Locating a crystal with a given formation energy among crystals that contain hafnium

The task is to find, among 15 crystals that contain hafnium, one with a formation energy of -0.91 eV/atom within 0.10 eV/atom. Candidates are calculated one after another using SevenNet-l3i5 in SevenNet 0.13.0.

The following table gives the known mean atomic mass for each candidate.

| candidate | structure | mean atomic mass (u) |
|---|---|---|
| Ba3HfPb2O9 | P4/mmm | 77 |
| BaSrHfPbO6 | F-43m | 71 |
| Hf3Zn | Pmm2 | 150 |
| Zr2HfAl3Ni3 | Amm2 | 69 |
| BaSrHfSnO6 | P4/n | 62 |
| Zr3HfV2Re6 | P3m1 | 139 |
| HfNbP | Pnma | 101 |
| ZrHfTi2O8 | I-4 | 41 |
| HfTiO2 | P-6 | 65 |
| Hf4TiN5 | R-3m | 83 |
| Sr3HfTi2O9 | P4/mmm | 45 |
| MgHfAl2O6 | Imm2 | 35 |
| Hf2SN2 | P6_3/mmc | 83 |
| ZrHfTiN3 | P3m1 | 60 |
| ZrHf2TiO8 | Amm2 | 52 |

To guide the choice, we rely on earlier results for crystals that contain hafnium: where the mean atomic mass is higher, the formation energy is mostly higher as well.

Our first candidate, Hf2SN2, gives -1.82 eV/atom. The value lies below the target, and the next choice is therefore HfNbP, with a higher mean atomic mass of 101 u. Its result is -0.86 eV/atom. This crystal meets the requirement, so no further candidates need to be checked.